We search for the biaxial strain in the (0001) plane that brings the density of Ga2In3Sb4As (R3m) to 5.669 g/cm³, within 0.006 g/cm³, using PET-OMAD-S calculations in UPET. Runs can be made at -0.5, 0, +0.5 and +1 % and at no other settings.

Starting at 0 %, the result is 5.629 g/cm³. As the value is too low and stretching a crystal usually lowers its density, the next run uses −0.5 %. The result is 5.668 g/cm³. With the target of 5.669 g/cm³ met within tolerance, no further run is needed. The search took two runs.